Which of these 9 crystals of space group Cm has a band gap of 0.55 eV, within 0.06 eV? To answer that, the candidates were calculated one at a time with revTPSS in VASP. Before these calculations, the structures were relaxed with LDA, which is a different method from the one used for the values here. The mean atomic mass of every candidate was known beforehand. Here it is:

| candidate | mean atomic mass (u) |
|---|---|
| ScInN2 | 46.9 |
| AlIn3As4 | 83.9 |
| Al3B5N8 | 15.4 |
| Cs2Ge2Br3Cl3 | 75.7 |
| ScAlN2 | 25.0 |
| GaAlAs2 | 61.6 |
| ScGaN2 | 35.7 |
| Al3B5As8 | 45.9 |
| Cs2Ge2I3Br3 | 103.1 |

The choice is guided by earlier results for crystals of space group Cm: in those, a higher mean atomic mass mostly came with a smaller band gap.

The search begins with Cs2Ge2I3Br3. Its band gap is 0.26 eV. Too low, so the next choice is a crystal whose mean atomic mass is lower. That is AlIn3As4, at 83.9 u, and it comes out at 0.53 eV. With 0.53 eV, AlIn3As4 is close enough to 0.55 eV. That makes two runs altogether.